Here the task is to tune the thickness of a film with (110) faces until the minimum direct gap of CdS (zinc blende) is 2.343 eV, within 0.040 eV. The runs are done with HSE06@PBE in GPAW. The atomic positions and cell shapes were relaxed with PBE first. You can only run the calculation at the following settings: 4.2, 8.4, 12.6 and 16.8 Å.

Our first run is at 8.4 Å. The result is 2.528 eV. Too high so far. Since one run says nothing about the direction, we add a run at 4.2 Å. It gives 2.998 eV. The direction was wrong. A run on the other side, at 16.8 Å, gives 2.218 eV. One of the runs at 8.4 Å and 16.8 Å is above the target and the other below, so we go to 12.6 Å in between. The result is 2.332 eV. The run at 12.6 Å gives 2.332 eV and so meets the target. We needed four runs to get here.